The task is to find, among 8 crystals of space group R-3m, one with an elastic constant C33 of 367 GPa within 8 GPa. Candidates are calculated one by one with PET-OMat-S in UPET.

The following table lists the mean nearest-neighbour distance for every candidate, taken from earlier calculations.

| candidate | mean nearest-neighbour distance (Å) |
|---|---|
| LaNdH6 | 2.36 |
| Cr7W6 | 2.53 |
| Hf2Ni3S2 | 2.35 |
| GaAlN2 | 2.07 |
| Y2ScAlN4 | 2.28 |
| LaMg2Pt9 | 2.75 |
| In2Ni3 | 2.60 |
| Mn2TeS | 2.60 |

Among crystals of space group R-3m, a larger mean nearest-neighbour distance has mostly gone with a lower elastic constant C33 in earlier results, and the search uses this as a guide. The search starts with LaMg2Pt9, which gives 285 GPa. Since the value lies below the target, In2Ni3 is chosen next for its smaller mean nearest-neighbour distance of 2.60 Å. It yields 199 GPa. Against the rule of thumb, In2Ni3 moved the result away from the target. The mean nearest-neighbour distance alone does not decide the outcome. To raise the result, a crystal with a smaller mean nearest-neighbour distance is taken: Hf2Ni3S2 (2.35 Å). Its result is 267 GPa. This is too low, so the next candidate has a smaller mean nearest-neighbour distance: Y2ScAlN4, at 2.28 Å. It gives 366 GPa. The result lies within the tolerance, so this crystal is the one sought. The search took four runs.